## Selection from crystals of two elements by longitudinal speed of sound

Among 12 crystals of two elements, one with a longitudinal speed of sound of 6.276 km/s, within 0.100 km/s, was to be found. Candidates were calculated one at a time with PET-MAD-S 1.6 in UPET. For each candidate the volume per atom was known beforehand from earlier calculations, as shown in the following table.

| candidate | structure | volume per atom (Å³) |
|---|---|---|
| V5Al | Cmmm | 13.66 |
| Ge4Sn | I-4m2 | 25.38 |
| MgS | wurtzite | 22.71 |
| Ag3Au2 | R-3m | 17.55 |
| Th3Al2 | P4/mbm | 27.67 |
| MgIn | R-3m | 22.72 |
| NaIn3 | Cu3Au type | 25.12 |
| TiAl | P4/mmm | 16.10 |
| Ge3Pb | P6_3mc | 27.61 |
| ZnTe | wurtzite | 28.52 |
| Ti3Cu | Pm-3n | 15.36 |
| FeSe2 | Pnnm | 16.54 |

For crystals of two elements, a larger volume per atom has been found in earlier results to go mostly with a lower longitudinal speed of sound. The choice was guided by this. A value of 3.242 km/s was obtained for Ag3Au2, the first candidate. Too low a result was obtained, and the next candidate, V5Al, was picked for its smaller volume per atom of 13.66 Å³. Its result is 6.325 km/s. This crystal is therefore the one that was looked for, and the search was ended there.